The formation energy of crystals of four elements and the search for a prescribed value

A formation energy of −1.6216 eV/atom, within 0.0600 eV/atom, is to be found among 8 crystals of four elements. Calculations with PBEsol in VASP are carried out for one candidate at a time.

The table below lists the mean nearest-neighbour distance of the candidates, as obtained in earlier calculations.

| candidate | mean nearest-neighbour distance (Å) |
|---|---|
| HfSi2SnO8 (Cmmm) | 1.842 |
| Al3GaCu4O8 (C2/m) | 1.871 |
| YScInN3 (P-3m1) | 2.311 |
| ScGaIn2N4 (P-42m) | 2.034 |
| Co3NiSi3Ge (Pm) | 2.269 |
| AlCoNiRu (F-43m) | 2.487 |
| Mg3Si2GeN6 (P31m) | 1.802 |
| MgZn4CdO6 (P3) | 1.983 |

For crystals of four elements, a larger mean nearest-neighbour distance has mostly been found to go with a higher formation energy in earlier results, and the choice of the next candidate is guided accordingly.

The first candidate is Al3GaCu4O8, for which a formation energy of −1.9627 eV/atom is obtained. The value is too low. The next candidate is therefore MgZn4CdO6, whose mean nearest-neighbour distance is larger, at 1.983 Å, and for which −1.6105 eV/atom is obtained. This crystal meets the target of −1.6216 eV/atom within the tolerance and is thus the one that was sought. The search required two runs.